### Screening crystals that contain silicon for a target minimum direct gap

Which of 12 crystals that contain silicon has a minimum direct gap of 2.29 eV, within 0.10 eV? We calculate the minimum direct gap one candidate at a time with LAK in VASP.

Previously calculated mean nearest-neighbour distances of the candidates are given below.

| candidate | mean nearest-neighbour distance (Å) |
|---|---|
| HfSi2SnO8 (Immm) | 1.842 |
| Ti2SiGeO8 (Imm2) | 1.845 |
| Zn4SiSnO8 (F-43m) | 1.887 |
| Hf2SiGeO8 (C2/m) | 1.874 |
| Si2SnC (Fmm2) | 2.008 |
| Si5Ge (I-4m2) | 2.379 |
| Si3Ge2 (R-3m) | 2.404 |
| ZnSiN2 (P3m1) | 1.783 |
| Si3N4 (P6_3/m) | 1.733 |
| SiGe7 (P3m1) | 2.479 |
| GeSiC2 (P-4m2) | 1.927 |
| SiGe2 (I4_1/amd) | 2.439 |

Among crystals that contain silicon, a larger mean nearest-neighbour distance has mostly gone with a smaller minimum direct gap in earlier results, and this guides the search.

The first candidate, Si2SnC, gives 0.31 eV.

The value is too low. Si3N4, with a smaller mean nearest-neighbour distance (1.733 Å), gives 5.59 eV.

From a straight line through the last two points, the target lies at a mean nearest-neighbour distance near 1.905 Å. We calculate Zn4SiSnO8 (1.887 Å) and obtain 2.23 eV.

This is the crystal sought, found after three runs.